Which of 14 crystals of space group R3m that contain nitrogen has an elastic constant C13 of 166.69 GPa, within 5.00 GPa? The search answers this by calculating one candidate at a time with MACE-MPA-0 in MACE.

The following table gives the formation energy of each candidate. The values come from earlier calculations.

```
candidate   formation energy (eV/atom)
TiAlCN                         −0.8293
ZnSiN2                         −0.5412
HfTi6C2N5                      −1.5334
BSbN2                           0.3171
AlGaIn5N7                      −0.1712
Ga7BiAs3N3                     −0.0767
Al3Ga2AsN4                     −0.8225
In8As4P3N                      −0.1376
MgGeN2                         −0.4409
ZrHf2Cr2N5                     −1.2270
MgSnN2                         −0.2952
ZrMoSiN                        −0.5617
In5P4N                         −0.0837
ZrVSiN                         −0.7747
```

The choice of candidates is guided by earlier results. For crystals of space group R3m that contain nitrogen, those with a higher formation energy mostly have a lower elastic constant C13.

1. The search starts with In8As4P3N. The result is 37.91 GPa.
2. The target is higher than this. A lower formation energy is needed. HfTi6C2N5, with −1.5334 eV/atom, yields 169.95 GPa.

This is within the tolerance. This crystal is the one sought.